## Selecting a crystal from films that contain germanium by its work function

Goal: one of 16 films that contain germanium with a work function of 4.43 eV, within 0.03 eV. Candidates are calculated singly with r2SCAN in VASP 6.6.1.

From earlier calculations I already have the mean nearest-neighbour distance for every candidate:

| candidate | crystal structure | film | mean nearest-neighbour distance (Å) |
|---|---|---|---|
| Ru2SiGe(001) | P2_1 | 9.5 Å | 2.398 |
| Si2GeSnC2(11-20) | P3m1 | 5.2 Å | 1.951 |
| In2Ge(110) | antifluorite | 7.2 Å | 2.914 |
| PdRuGe2(010) | Pmn2_1 | 11.6 Å | 2.486 |
| GeSn(100) | C2/m | 10.8 Å | 2.651 |
| NiPtGe2(100) | Pmn2_1 | 7.2 Å | 2.383 |
| RhGe(001) | Pnma | 6.5 Å | 2.436 |
| VWGe4(110) | C2/m | 6.1 Å | 2.566 |
| LaNi2Ge2(100) | I4/mmm | 6.2 Å | 2.470 |
| TiNbGe4(110) | F222 | 4.3 Å | 2.605 |
| NbWSi2Ge2(100) | C2/m | 16.3 Å | 2.612 |
| SiGe2C(11-20) | P3m1 | 5.3 Å | 2.052 |
| Co2SiGe(001) | P2_1 | 9.0 Å | 2.274 |
| Pt2SiGe(100) | Pmma | 4.9 Å | 2.442 |
| RuGe(110) | CsCl type | 17.0 Å | 2.560 |
| CoNiSi3Ge(11-20) | R3m | 5.7 Å | 2.317 |

Earlier results for films that contain germanium show that those with a larger mean nearest-neighbour distance mostly have a smaller value of work function. I use this to choose the next candidate.

First I calculate Pt2SiGe(100) and get 4.95 eV. Above the target. A crystal with a larger mean nearest-neighbour distance comes next, In2Ge(110) with 2.914 Å, giving 4.17 eV. From the last two results, a linear estimate puts the target at a mean nearest-neighbour distance of about 2.757 Å. Among the remaining crystals, GeSn(100) is closest with 2.651 Å. It gives 4.38 eV. Linear estimate from the last two runs: a mean nearest-neighbour distance of about 2.588 Å. Of those left, TiNbGe4(110) (2.605 Å) is nearest and gives 4.45 eV. This crystal meets the target, and I end the search.